### Search among crystals of space group Amm2 that contain gold for a specified shear modulus

Among 12 crystals of space group Amm2 that contain gold, the one with a shear modulus of 17.9 GPa, within 1.0 GPa, was sought. The shear modulus was calculated for one candidate at a time with PET-OMat-S in UPET 0.3.1. For each candidate, the volume per atom is known from previous calculations and is shown in the table below.

```
candidate    volume per atom (Å³)
La2AuPt3Si4                 19.29
CuAuPt4Sn2                  16.82
In7Au4Bi                    25.66
La2AuPt                     26.77
CuAg3Au2Sn2                 18.74
AlGa7Au4                    19.63
La2AuPt3Sn4                 23.82
Ca2AuGe                     25.15
Co5AuSn2                    14.00
AuPd5Sn2                    16.87
Ni5AuSn2                    13.94
CuAuPd4Sn2                  16.61
```

In the search, use was made of the tendency, seen in earlier results for crystals of space group Amm2 that contain gold, of a larger volume per atom to go mostly with a lower shear modulus.

For Ca2AuGe, the first candidate, the calculation gave 23.9 GPa.

As the value exceeded the target, La2AuPt, whose volume per atom is larger at 26.77 Å³, was calculated next and gave 18.3 GPa.

This crystal was therefore identified as the one sought, after two runs.